One candidate at a time, the electron affinity of 11 films that contain lead is calculated with rev-vdW-DF2 in VASP 6.6.1 until one lies within 0.060 eV of 3.560 eV. Each candidate's band gap, known from earlier calculations, appears in the following table.

```
candidate                          film  band gap (eV)
Pb2Cl3F(001)      9 Å, F at the surface            3.8
MgSn2PbS4(110)  12 Å, Mg at the surface            1.1
PbSe(110)       13 Å, Pb at the surface            0.8
PbSnS2(110)      8 Å, Sn at the surface            1.1
Pb2BrCl3(001)    9 Å, Br at the surface            3.1
GePbTe2(11-20)   8 Å, Pb at the surface            0.5
PbS(110)         8 Å, Pb at the surface            1.3
GePb2Se3(110)   13 Å, Ge at the surface            0.5
ZnPbS2(110)      8 Å, Zn at the surface            0.5
PbCl2(001)       9 Å, Cl at the surface            3.3
SnPb2Se3(110)   13 Å, Sn at the surface            0.7
```

Among films that contain lead, a larger band gap has mostly gone with a smaller electron affinity in earlier results. The choice of candidates follows this trend.

Starting with GePb2Se3(110), the calculation gives 4.935 eV.

Too high. Next comes Pb2BrCl3(001), whose band gap is larger, at 3.1 eV, and its result is 3.673 eV.

Drawing a straight line through the two latest results gives a band gap of about 3.3 eV. Among the remaining crystals, PbCl2(001) (3.3 eV) is nearest, with a result of 3.587 eV.

Thus the crystal being looked for is found after three runs.